Problem: find the biaxial strain in the (0001) plane at which the band gap of Al3Ga5Se8 (P3m1) reaches 1.224 eV within 0.020 eV. The band gap is calculated with HSE06@PBE in GPAW 26.7.0. The atomic positions and cell shapes come from an earlier relaxation with PBE+D3(BJ). Calculations are available only at the following settings: 0, +1, +2 and +3 %.

The first run, at 0 %, gives 1.648 eV. An extreme setting was used first and gave a value above the target. The search is thus confined to the settings on the opposite side, of which +2 % is taken next. It yields 1.472 eV. The previous step did not go far enough, so the setting is moved on in the same direction, to +3 %. This gives 1.236 eV. With this result the target of 1.224 eV is reached within the tolerance, and the search stops.

A complete record of the runs, in the order carried out, is given below.

```
strain (%)	band gap (eV)
0	1.648
2	1.472
3	1.236
```